The question is which of 10 crystals of space group P4/mmm has a Debye temperature of 259 K, within 20 K. To answer it, the Debye temperature is calculated with PET-MAD-S 1.6 in UPET 0.3.1, one candidate after the other. The table lists the mean nearest-neighbour distance of each candidate, taken from earlier calculations.

| candidate | mean nearest-neighbour distance (Å) |
|---|---|
| HfNbGe2 | 2.6567 |
| TlPt5Pb | 2.8084 |
| LaCd2Ru2B | 2.4638 |
| GeSnTeS | 2.9430 |
| HfTi3C4 | 2.1613 |
| HfGeN2 | 2.2628 |
| TiTaCN | 2.1803 |
| Y2Sc5AlN8 | 2.1943 |
| CuPt2W | 2.6832 |
| LuAlIn2 | 3.1043 |

Earlier results for crystals of space group P4/mmm show that those with a larger mean nearest-neighbour distance mostly have a lower Debye temperature. This guides the choice of candidates.

1. First in line is HfTi3C4, with a calculated value of 736 K.
2. The result lies above the target. The next candidate therefore has a larger mean nearest-neighbour distance: GeSnTeS, at 2.9430 Å, which gives 258 K.

That matches the target of 259 K, so this is the crystal that was sought.